The question is at which biaxial strain in the (100) plane the median optical transition energy of Zr3HfO8 (I-42m) reaches 8.779 eV, within 0.010 eV. It is answered by r2SCAN calculations in VASP 6.6.1. Only the settings -0.75, 0, +0.75 and +1.5 % can be used for the runs.

The search is started at 0 %, where 8.845 eV results. Too high a value is found, but one run does not show the direction. A second run at +1.5 % gives 8.704 eV.

The linear estimate from the last two runs is about +0.70 %. At +0.75 %, the closest setting available, 8.772 eV is obtained. With this, the target of 8.779 eV is met within the tolerance, and the search is ended.